Which of 10 crystals that contain silicon has a maximum zone-centre phonon frequency without LO shift of 571.0 cm⁻¹, within 20.0 cm⁻¹? To find out, I calculated the maximum zone-centre phonon frequency without LO shift for one candidate at a time. I used PET-MAD-S 1.6 in UPET 0.3.1. The next table shows one value per candidate. It is the volume per atom, taken from earlier calculations.

```
candidate  structure  volume per atom (Å³)
Si7C5             Cm                 11.99
Ti2SiGe         Pmmm                 15.16
Nb4SiC3     P6_3/mmc                 12.62
V2Si3Ge         Amm2                 12.84
TaSi7C8          R3m                 10.81
InSi2PO8       I-4m2                  9.64
HfPtSi2       Pmc2_1                 16.29
SiSnAs2        I-42d                 24.44
Si4SnPbC4       P3m1                 14.83
Zr3Nb5Si8         Pm                 16.05
```

Earlier results for crystals that contain silicon show a trend. Those with a larger volume per atom mostly have a lower maximum zone-centre phonon frequency without LO shift. We use this to guide the choice. First, TaSi7C8 is calculated. The result is 892.2 cm⁻¹. The last result is above the target. So I looked for a larger volume per atom. Ti2SiGe has a volume per atom of 15.16 Å³ and gives 376.2 cm⁻¹. I drew a straight line through the last two results. It meets the target at a volume per atom of roughly 13.52 Å³. V2Si3Ge is nearest to this, with 12.84 Å³, and gives 383.5 cm⁻¹. This is too low. The next choice is Si7C5, which has a smaller volume per atom of 11.99 Å³. Its result is 896.0 cm⁻¹. Since the value is too high, the search moves to a larger volume per atom. The next candidate is Nb4SiC3, with 12.62 Å³. It gives 573.6 cm⁻¹. This crystal meets the target. No further candidates need to be checked.